At which biaxial strain in the (0001) plane does the density of WMoSe4 (P-6m2) reach 8.790 g/cm³, give or take 0.020 g/cm³? Calculations with PET-OMAD-S+D3(BJ) in UPET 0.3.1 can answer that. The choice is limited to the settings that can actually be calculated, namely -1.2, 0, +1.2 and +2.4 %.

The first run, at +1.2 %, gives 8.638 g/cm³. With the current value too low, we can use a simple physical fact. Stretching a crystal usually lowers its density. Following this, the search moves to -1.2 % and obtains 8.952 g/cm³. On a straight line through the last two points, the target sits at about 0.0 %. The closest setting available is 0 %, with a result of 8.792 g/cm³. The run at 0 %, with 8.792 g/cm³, meets the target, and the search ends after three runs.